### A crystal with a target maximum zone-centre phonon frequency without LO shift among crystals that contain calcium

To find which of 12 crystals that contain calcium comes within 30 cm⁻¹ of a maximum zone-centre phonon frequency without LO shift of 760 cm⁻¹, I ran PBE in the unnamed code for one candidate at a time. The volume per atom for each candidate, from earlier calculations:

| candidate | structure | volume per atom (Å³) |
|---|---|---|
| CsCa2Nb3O10 | P4/mmm | 15.02 |
| CaMgNb2P4 | P4/mmm | 18.01 |
| Ba3Ca3InBiO2 | P-4m2 | 28.58 |
| SrCaNCl | R3m | 21.34 |
| BaCaNb2O6 | P4/mmm | 13.49 |
| CaZnO2 | P-6m2 | 14.31 |
| CaInAs | P-62m | 26.09 |
| Ca2ZrTiO6 | P4/mmm | 12.92 |
| CaZnGeSe3 | P-6 | 25.31 |
| Ba2CaTeO6 | Fm-3m | 15.29 |
| BaCaGa4P4 | P-3m1 | 22.83 |
| SrCa2F6 | I4/mmm | 14.87 |

Earlier results for crystals that contain calcium show that those with a larger volume per atom mostly have a lower maximum zone-centre phonon frequency without LO shift. I used this to choose the candidates.

For CsCa2Nb3O10, the first candidate, the result is 904 cm⁻¹.

Above the target. CaMgNb2P4 has a larger volume per atom, 18.01 Å³, and gives 445 cm⁻¹.

The linear estimate from the last two results is a volume per atom of about 15.96 Å³. The closest remaining candidate is Ba2CaTeO6, at 15.29 Å³, giving 703 cm⁻¹.

The search is done and did not find the crystal. Judging from the rule and the three runs made, it should have a volume per atom between 15.02 Å³ and 15.29 Å³, and none of the candidates not yet tried lies between those values. Of what was computed, Ba2CaTeO6 came closest at 703 cm⁻¹.